**Determination of the pressure at which Ga2In4Sb3As3 (Amm2) attains a specified lattice parameter a**

For Ga2In4Sb3As3 (Amm2), the pressure is to be found at which the lattice parameter a equals 15.832 Å within 0.030 Å. Runs are made with PBE+D4 in CP2K. Calculations are available only at the settings 0, 1.5, 3, 4.5 and 6 GPa.

The search is begun at 0 GPa, where 16.497 Å is found. A value that is too high has been obtained up to this point. Given that pressure usually shortens the lattice parameters, the next run is made at 1.5 GPa. The result is 16.313 Å.

The last two runs, joined by a straight line, put the target at roughly 5.4 GPa. The run is made at 6 GPa, the nearest available setting, and gives 15.819 Å. Agreement with the target within the tolerance is reached, and the search is closed, three runs having been made.